Which of 8 crystals that contain zirconium has a formation energy of −0.6158 eV/atom, within 0.1000 eV/atom? The formation energy is calculated with BEEF-vdW in VASP 6.6.1, one candidate at a time.

For each candidate, the volume per atom is known from earlier work. The table collects these results.

| candidate | structure | volume per atom (Å³) |
|---|---|---|
| BaSrZr2O6 | R3m | 14.966 |
| Zr2N | CdI2 type | 16.460 |
| ZrHf2W3N6 | P3 | 11.788 |
| ZrO2 | P2_1/c | 12.130 |
| ZrAlAgTe4 | I-4 | 36.286 |
| ZrHfO4 | Pc | 11.936 |
| Zr2Hf2O | P4/mmm | 18.682 |
| Zr3CN2 | Immm | 12.502 |

Among crystals that contain zirconium, earlier results link a larger volume per atom to a higher formation energy in most cases. This guides the search.

1. ZrHfO4 is calculated first. It gives −3.5399 eV/atom.
2. Since the result is too low, ZrAlAgTe4 comes next. Its volume per atom of 36.286 Å³ is larger. The calculation gives −0.4163 eV/atom.
3. Too high. The next candidate should have a smaller volume per atom. Zr2Hf2O, at 18.682 Å³, gives −1.0654 eV/atom.

The target was −0.6158 eV/atom. By the data and the search rule, the wanted volume per atom lies between 18.682 Å³ and 36.286 Å³. None of the remaining candidates lies in this range. The closest was ZrAlAgTe4, at −0.4163 eV/atom. So the search found no crystal.